# Young's modulus among crystals of space group Cm

The task is to find a crystal with a Young's modulus of 175.2 GPa, within 6.0 GPa, among 8 crystals of space group Cm. The Young's modulus of each candidate is computed separately with SevenNet-0 in SevenNet.

The volume per atom of each candidate is known from earlier calculations and is listed below.

| candidate | volume per atom (Å³) |
|---|---|
| Sn4Se3S5 | 25.863 |
| Sc2SiGeO7 | 12.336 |
| Si5Sn7 | 28.850 |
| Fe2CoPtB2 | 9.962 |
| Fe2CoNiB2 | 8.882 |
| CaMg2CdSe4 | 29.766 |
| Mg2Zn3O5 | 12.364 |
| Co2CuRu | 11.940 |

Earlier results for crystals of space group Cm show that those with a larger volume per atom mostly have a lower Young's modulus. This guides the choice of the next candidate. Start with Sn4Se3S5. The result is 38.4 GPa. The result falls short of the target. We therefore choose Fe2CoPtB2, whose volume per atom is smaller (9.962 Å³), and obtain 129.9 GPa. The result is below target, so a smaller volume per atom is called for. Fe2CoNiB2 has 8.882 Å³ and comes out at 226.9 GPa. The search for a crystal with 175.2 GPa ends without a match. The rule and the results so far place the required volume per atom between 8.882 Å³ and 9.962 Å³. No untried candidate has volume per atom in this range. The closest of the computed values was that of Fe2CoPtB2, namely 129.9 GPa.